# Search over the biaxial strain in its plane for a target film height of InTe (single layer)

We searched for the biaxial strain in its plane that brought the film height of InTe (single layer) to 5.53 Å, within 0.01 Å, using PET-OMAD-S calculations performed with UPET. The grid of settings comprised -1, 0, +1 and +2 % only.

At +1 %, the initial calculation yielded 5.49 Å. Since the value was below the target and one run gave no indication of direction, a second calculation was performed at -1 %, yielding 5.58 Å.

The straight line through the previous two runs crossed the target at about +0.1 %. At 0 %, the setting nearest to this, the value was 5.53 Å. With this result inside the tolerance, the search ended.